This search goes through 11 crystals of four elements one at a time, calculating the formation energy with MACE-MPA-0 in MACE 0.3.16, until one reaches −3.1540 eV/atom within 0.1000 eV/atom. For each candidate, the mean nearest-neighbour distance from previous calculations is listed below.

<table>
<tr><th>candidate</th><th>mean nearest-neighbour distance (Å)</th></tr>
<tr><td>PtIrSiGe (Pmn2_1)</td><td>2.463</td></tr>
<tr><td>ScAgSO (P3m1)</td><td>2.248</td></tr>
<tr><td>Co3NiSi3Ge (R3)</td><td>2.333</td></tr>
<tr><td>MgZn8CdO10 (P3m1)</td><td>2.011</td></tr>
<tr><td>LaSc2AlO6 (R3)</td><td>2.028</td></tr>
<tr><td>Cu2HgSnS4 (I-42m)</td><td>2.379</td></tr>
<tr><td>LuTiTeO6 (P312)</td><td>2.027</td></tr>
<tr><td>BaSc2TiO6 (R32)</td><td>1.995</td></tr>
<tr><td>MnFeNiPt (Pmm2)</td><td>2.565</td></tr>
<tr><td>Zn2SiGeAs4 (Pc)</td><td>2.426</td></tr>
<tr><td>GaInTeSe (C2)</td><td>2.709</td></tr>
</table>

Among crystals of four elements, a larger mean nearest-neighbour distance has mostly gone with a higher formation energy in earlier results. The search uses this as a guide.

A first run on GaInTeSe returns a formation energy of −0.3714 eV/atom. Too high. Moving to a smaller mean nearest-neighbour distance, we try ScAgSO (2.248 Å), which gives −1.5199 eV/atom. That is too high, so a crystal with a smaller mean nearest-neighbour distance is next: BaSc2TiO6, whose mean nearest-neighbour distance is 1.995 Å. It gives −3.1638 eV/atom. That matches the target of −3.1540 eV/atom. Search closed after three runs.